Finding the biaxial strain in the (001) plane at which Zn6Cd2Te2SeS5 (Cmm2) reaches a target density

For Zn6Cd2Te2SeS5 (Cmm2), the aim is to find the biaxial strain in the (001) plane at which the density comes to 4.81 g/cm³, within 0.01 g/cm³, using PBE calculations in VASP. Only the settings -1, 0, +1 and +2 % were available for the runs.

The first run, at 0 %, gives 4.76 g/cm³.

It is known that stretching a crystal usually lowers its density. With the present value too low, the next run therefore uses -1 %, which yields 4.80 g/cm³.

The tolerance is satisfied at this point, which concludes the search.